We seek the strain along [100] under uniaxial stress at which Ga3AlN4 (Pmc2_1) has a uniaxial stress of −8.57 GPa, to within 0.90 GPa. The uniaxial stress is calculated with PBE using VASP. Consider only -3, -1.5, +1.5 and +3 %, since runs at any other setting are not possible here.

The first run, at +1.5 %, gives 4.18 GPa.

The current result is too high. It is known that more stretching needs more tensile stress. The search therefore moves to −3 %, which gives −9.15 GPa. The result is within the tolerance of the target value, so no further run is needed. The search took two runs.